Exercise: screening crystals that contain chlorine for a target density

Our target is a density of 1.889 g/cm³, with a tolerance of 0.100 g/cm³. The candidates are 13 crystals that contain chlorine. We compute their densities one by one with PBE in Quantum ESPRESSO 7.5. The table below gives the known mean atomic mass of every candidate.

| candidate | structure | mean atomic mass (u) |
|---|---|---|
| Ni2PCl | P-4m2 | 45.95 |
| Y4PClO4 | C2/m | 48.60 |
| Na2HCl | P4/mmm | 20.61 |
| CsCl | rock salt | 84.18 |
| SnBrCl | P4/nmm | 78.02 |
| K3BrCl2 | Immm | 44.68 |
| CsMgCl3 | P6_3/mmc | 52.71 |
| NiH4BrClO2 | Cm | 23.34 |
| Na2LiBr2Cl | P3m1 | 41.36 |
| Rb2TeCl6 | Fm-3m | 56.80 |
| K2BrCl | R-3m | 48.39 |
| Cs2CrAgCl6 | P-3m1 | 63.84 |
| Ga2PCl | Pmn2_1 | 51.47 |

We can use a trend found in earlier results for crystals that contain chlorine. In these crystals, the density is mostly higher where the mean atomic mass is higher. That guides our choice.

Step 1: calculate Ga2PCl. The result is 4.059 g/cm³. The last result lies above the target. We pick Na2HCl (P4/mmm), since its mean atomic mass of 20.61 u is lower. Its result is 1.699 g/cm³. A linear estimate from the last two results suggests a mean atomic mass of about 23.09 u. Among those left, NiH4BrClO2 is nearest, at 23.34 u. Its result is 2.821 g/cm³. Step one is to fix the range. By the search rule and the results so far, the mean atomic mass of the wanted crystal lies between 20.61 u and 23.34 u. Step two is to compare the untried candidates with this range. No candidate falls within it. The closest result stays with Na2HCl (P4/mmm), at 1.699 g/cm³.